A search was undertaken among 12 crystals of space group Amm2 for an effective electron mass of 0.46 mₑ, within 0.04 mₑ. Candidates are treated individually, with PBEsol in Quantum ESPRESSO. The candidates and their band gaps, as known from earlier calculations, are summarised below.

| candidate | band gap (eV) |
|---|---|
| Mg3CdO4 | 1.71 |
| SrTi2SnO6 | 1.65 |
| KTi2AlO6 | 3.06 |
| Zr3SiO8 | 3.44 |
| Zn3HgSe2S2 | 0.69 |
| BeSiCO | 0.64 |
| Mg3CdH5F3 | 2.56 |
| CrMoO6 | 1.49 |
| SrCaZr2O6 | 3.52 |
| HfPbO3 | 2.60 |
| KHf2AlO6 | 3.09 |
| KZr2AlO6 | 3.28 |

For crystals of space group Amm2, a larger band gap has mostly been accompanied by a larger effective electron mass in earlier results. This relation is used to direct the search. The search started from Mg3CdO4, for which the calculated effective electron mass is 0.31 mₑ. Because the result is too low, a candidate with a larger band gap followed, namely Mg3CdH5F3 with 2.56 eV. The calculated value is 0.48 mₑ. As this agrees with the target of 0.46 mₑ, the crystal in question is the one sought, found after two runs.